This section reports on a search among 11 crystals of four elements for one with a formation energy of -2.3841 eV/atom, with a tolerance of 0.1000 eV/atom. Each candidate is calculated in turn with vdW-DF-cx in SIESTA.

The candidates and their volumes per atom, as known from earlier calculations, are summarised below.

| candidate | structure | volume per atom (Å³) |
|---|---|---|
| ZrHfTi2N2 | Pm | 13.889 |
| KLaSn2O6 | P4/mmm | 13.850 |
| CaLi4CdSn2 | R-3m | 20.150 |
| BaSrHf2O6 | P4/mmm | 14.195 |
| Li4ZrTiO6 | C2 | 9.417 |
| TiPtTe2S2 | P2/m | 22.062 |
| AlGaSbN | P3m1 | 18.626 |
| LiTaCu2S4 | P-42m | 22.472 |
| InAg9AuSn | Pm | 17.958 |
| K3Cr2AgO8 | P-3m1 | 15.919 |
| Ba2HfTiO6 | Fm-3m | 13.515 |

Among crystals of four elements, earlier results indicate that a larger volume per atom mostly goes with a higher formation energy. The selection of candidates is guided accordingly.

The search started from K3Cr2AgO8, for which the calculated formation energy is -1.9839 eV/atom.

The result lies above the target. Accordingly, ZrHfTi2N2 was selected, whose volume per atom of 13.889 Å³ is smaller. Its calculation yielded -1.5484 eV/atom.

Against expectation, the value for ZrHfTi2N2 lies further from the target, so the volume per atom cannot account for everything. The search is continued nonetheless. As the value is too high, the search moved to a smaller volume per atom, taking Li4ZrTiO6 (9.417 Å³). The outcome was -2.9758 eV/atom.

As the value is too low, the search moved to a larger volume per atom, taking Ba2HfTiO6 (13.515 Å³). The outcome was -3.6705 eV/atom.

The result for Ba2HfTiO6 moved away from the target, contrary to the rule of thumb, which indicates that volume per atom is not the only factor. The search continues. Since the value falls short of the target, the next candidate was chosen with a larger volume per atom. This is KLaSn2O6, at 13.850 Å³, and the result was -2.3562 eV/atom.

This crystal meets the requirement, and the search is accordingly closed.